The question is which strain along a shortest lattice vector under uniaxial stress brings the band gap of Hf3TeSe5 (single layer) to 0.359 eV, within 0.008 eV. Calculations with PBE in Quantum ESPRESSO answer it. Runs are possible only at -1.6, -0.8, 0, +0.8 and +1.6 %.

The first run, at 0 %, gives 0.501 eV.
The value is too high, and one run gives no direction. So the next run is at +1.6 %. It gives 0.515 eV.
The result moved away from the target. So the search turns to -0.8 %, on the opposite side. The result is 0.429 eV.
The direction was right, the step too short. So the search continues to -1.6 %. The result is 0.356 eV.
This matches the target within the tolerance. The search ends here.
Exactly 0.359 eV corresponds to about -1.567 %, by interpolation between runs.